Finding the strain along [100] under uniaxial stress that sets the volume per atom of TaNbAl12Mo2 (Pmmm)

This search finds the strain along [100] under uniaxial stress for which the volume per atom of TaNbAl12Mo2 (Pmmm) equals 15.149 Å³ within 0.009 Å³. Calculations: r2SCAN, VASP. We can only run the calculations at -3.6, -2.4, -1.2 and 0 %.

At -3.6 %, the first run gives 15.085 Å³.

The value so far is too low. Since stretching a crystal usually gives it more volume, the next setting is -2.4 %. It gives 15.145 Å³. The value is close enough. The search ends after two runs.